The task is to find the share of Ge replaced by Se at which GeO2 (rutile) has a gap between filled and empty levels of 1.63 eV, within 0.02 eV. The calculations are carried out with LDA in GPAW. The crystal structures had been relaxed with HSE06 before these calculations were carried out. Calculations are possible at 0, 6.25, 12.5 and 25 %, but not at any setting in between.

We start at 0 %, which gives 1.73 eV. At the extreme setting the value is too high. With no setting further out to try, the search has to continue on the opposite side, and 6.25 % is the next candidate. Its result is 1.69 eV. A straight line through the last two runs reaches the target at about 15.6 %. The nearest available setting is 12.5 %, which gives 1.64 eV. This result is close enough to the target, so no further runs are needed.

Below is a summary of all the runs, kept in the order in which they were made.

```
share replaced (%)  gap between filled and empty levels (eV)
0                                                       1.73
6.25                                                    1.69
12.5                                                    1.64
```